I look among 13 crystals that contain calcium for one with an entropy at 298 K of 52.3 J/(K·mol of atoms) within 1.0 J/(K·mol of atoms), calculating each candidate in turn with PET-OMAD-S in UPET.

Below, the candidates are listed with their known mean atomic mass.

```
candidate           mean atomic mass (u)
CaGe2 (CdI2 type)                  61.78
CaI2 (Pnnm)                        97.96
CaMgSi2O6 (R-3)                    21.65
Ca3Ga3GeSn2H3 (R3)                 53.54
CaCd2Sb2 (P-3m1)                  101.68
Ca5Se4S (Immm)                     54.83
Ca2Mg3CdSb4 (Cm)                   75.25
CaZnC2O6 (R-3)                     22.55
Ca3MgS4 (Pm-3m)                    34.10
Ca2PBr (R-3m)                      47.76
Ca2PCl (R-3m)                      36.65
CaCu2Si2 (Fmmm)                    44.67
CaSi2 (I4_1/amd)                   32.08
```

Among crystals that contain calcium, those with a higher mean atomic mass have mostly shown a higher entropy at 298 K in earlier results. I relied on this when selecting candidates.

Ca5Se4S comes first, and its entropy at 298 K is 34.2 J/(K·mol of atoms). The result is too low. I move to a higher mean atomic mass and try CaI2 (97.96 u), which gives 51.8 J/(K·mol of atoms). With this result, the search is complete. This is the crystal I was after.